Here we search among 10 crystals that contain tantalum for a Debye temperature of 469.86 K. A result within 10.00 K counts as a match. We calculate the candidates one after another with PET-OMAD-S in UPET 0.3.1.

Earlier calculations give us the mean nearest-neighbour distance of every candidate. These values are collected in the following table.

```
candidate,mean nearest-neighbour distance (Å)
ScTaO4 (P2/c),1.953
Ti2TaNbRu4 (P4/mmm),2.679
TaNbCN (Cm),2.221
TaNbCN (P31m),2.230
TaNb3C2N2 (I4/mmm),2.198
TaNbSb2 (Cm),2.769
Ta3AlC (Pm-3m),2.295
Ta6Si2B (P-62m),2.537
TaNbMo2As8 (Cm),2.562
Ti4TaNbRu6 (Amm2),2.658
```

Earlier calculations on crystals that contain tantalum show a trend that guides our choice: crystals of this kind with a larger mean nearest-neighbour distance mostly have a lower Debye temperature.

First we take Ti2TaNbRu4, for which the Debye temperature is 354.71 K. Too low, so next comes Ta3AlC with a smaller mean nearest-neighbour distance of 2.295 Å, giving 288.97 K. The result for Ta3AlC moved away from the target, against the rule of thumb. So the mean nearest-neighbour distance is not all that matters here. We continue the search. Since the value is too low, a crystal with a smaller mean nearest-neighbour distance is chosen next. This is ScTaO4, with 1.953 Å, and it gives 471.97 K. This lies close enough to 469.86 K, so the search ends with this crystal after three runs.